## A target mean nearest-neighbour distance among crystals of four elements

The search covers 13 crystals of four elements. Target: a mean nearest-neighbour distance of 3.1201 Å, within 0.0300 Å. Each candidate is calculated in turn, with MACE-MPA-0 in MACE 0.3.16.

Each candidate's mean atomic mass is listed below. No calculation is needed for it.

```
candidate	structure	mean atomic mass (u)
Cd5TeSe2S2	I-4m2	91.2
Mn2NiCuSb2	P-4m2	79.3
ScAl2InN4	Imma	33.7
LiHf2BiO6	Fm-3m	66.9
TiAl5AgW2	Fmm2	73.1
LaZnPO	R-3m	62.8
CaNiCuP2	I-4m2	44.9
Sb4TeSeO4	C2/m	75.8
CsCdIBr2	P4/mmm	106.4
MgZn2SnO4	P3m1	42.2
CaZnCd2O4	Pm	49.3
Sc2AlIn3N6	P1	45.4
ZnPbSeS	R3m	95.9
```

Earlier results for crystals of four elements show a trend. Those with a higher mean atomic mass mostly have a larger mean nearest-neighbour distance. This guides the choice.

Candidate one is MgZn2SnO4. Result: 2.0362 Å. Too low. CsCdIBr2, with a higher mean atomic mass of 106.4 u, comes next. It yields 3.1104 Å. This is the crystal sought. The search ends.